The aim is to find, among 14 point defects in crystals that contain aluminium, a crystal with a change in volume per atom of 0.71 %, to within 0.06 %. Each candidate is calculated in turn with GFN1-xTB in tblite. Known distances to the site's neighbours from earlier calculations, one per candidate:

| candidate | crystal structure | defect | mean distance to neighbours (Å) |
|---|---|---|---|
| AlGaInAs3 | P3m1 | Hg-doped, cell of 24 atoms | 2.625 |
| AlInAsP | R3m | Zn-doped, −1.5% biaxial strain in the (0001) plane, cell of 28 atoms | 2.510 |
| Al5GaAs2P4 | Cm | 8.33% C | 2.101 |
| Al5In2P7 | R3m | Ge-doped, cell of 42 atoms | 2.458 |
| AlInP2 | R3m | 3.12% Te | 2.651 |
| AlGa2BAs4 | P3m1 | Cd-doped, cell of 72 atoms | 2.554 |
| Al2GaInP4 | P-42m | Sn-doped, cell of 32 atoms | 2.579 |
| GaAl3As4 | C2/m | 6.25% Se, −1.2% biaxial strain in the (11-20) plane | 2.676 |
| Al3In2AsP4 | R3m | Sn-doped, cell of 40 atoms | 2.560 |
| Al3AsP2 | P3m1 | Sn-doped, cell of 54 atoms | 2.542 |
| GaAlAs2 | R3m | 12.5% Sn | 2.694 |
| AlGaIn2P4 | P-4m2 | 25% Sn | 2.591 |
| Al2Ga3SbAs4 | R3m | Ge-doped, cell of 30 atoms | 2.518 |
| Al2GaInAsP3 | Cm | Mg-doped, cell of 48 atoms | 2.483 |

Among point defects in crystals that contain aluminium, a larger distance to the site's neighbours has mostly gone with a larger change in volume per atom in earlier results. This guides which candidate I try next.

I start with GaAl3As4 with 6.25% Se, which gives 0.84 %. Above the target, so the next candidate should have a smaller distance to the site's neighbours. AlInP2 with 3.12% Te, at 2.651 Å, gives 0.71 %. That puts it within the tolerance of the target, so this is the crystal sought, found after two runs.